For Ti3Co3SiGe2 (P-6), the density of states near the Fermi level depends on the biaxial strain in the (0001) plane. The aim is to find the setting that gives 0.925 states/eV per atom within a tolerance of 0.010 states/eV per atom, and PBE calculations in Quantum ESPRESSO 7.5 are used for this. The calculations were performed on structures previously relaxed with PBEsol. Calculations can be carried out at the following settings only: -2, -1, 0, +1 and +2 %.

First, the calculation is carried out at -2 %. The result is 0.678 states/eV per atom.
At the first setting, which lies at one end of those available, the value is too low. It follows that the next candidate is -1 %. This run gives 0.718 states/eV per atom.
Since the last step did not go far enough, +1 % is tried next, in the same direction. The result is 0.835 states/eV per atom.
If the last two points are joined by a straight line, the target is met at roughly +2.5 %. At +2 %, the nearest setting that can be used, the result is 0.919 states/eV per atom.
Since this lies within the tolerance, no further run is needed.